**Control of the density of GeSn (zinc blende) by pressure**

This search seeks the pressure at which the density of GeSn (zinc blende) equals 6.04 g/cm³ within 0.03 g/cm³, computed with PBEsol in VASP. The accessible settings are restricted to 0, 1.5, 3, 4.5 and 6 GPa.

Starting at 0 GPa gives 5.51 g/cm³. The current value is too low, and pressure raises the density. The search therefore moves to 1.5 GPa, with 5.67 g/cm³. From a straight line through the last two points, the target lies near 5.0 GPa. The run at 4.5 GPa, closest to it, yields 5.93 g/cm³. Linear estimation puts the target at about 5.8 GPa. The nearest setting available is 6 GPa, giving 6.05 g/cm³. This is within tolerance, and the search ends.